From a set of 10 crystals of space group P3m1 that contain sulfur, a crystal with a band gap of 0.4 eV, within 0.1 eV, is to be found. For this, r2SCAN calculations in VASP are carried out on one candidate after another. Structural relaxation had been performed separately, with rVV10, before the values reported here were computed. For all candidates, the mean atomic mass is available beforehand, as listed below.

```
candidate	mean atomic mass (u)
GeSnSe2S2	69
WMoTe3S	116
ReMo3Te4S4	93
ScGe2SbS5	52
ReWSeS3	91
WMo3Se6S2	84
WMo3Te4S4	93
WSnSe2S2	87
HfSnSe2S2	87
ScGeSnSbSe2S3	68
```

The choice of the next candidate is guided by earlier results for crystals of space group P3m1 that contain sulfur, in which a higher mean atomic mass is mostly accompanied by a smaller band gap. The first crystal taken up is WSnSe2S2, and its band gap is found to be 0.0 eV. As the value is too low, a candidate with a lower mean atomic mass is selected, namely GeSnSe2S2, with 69 u. Its result is 0.3 eV. The crystal thus meets the target of 0.4 eV, and the search concludes.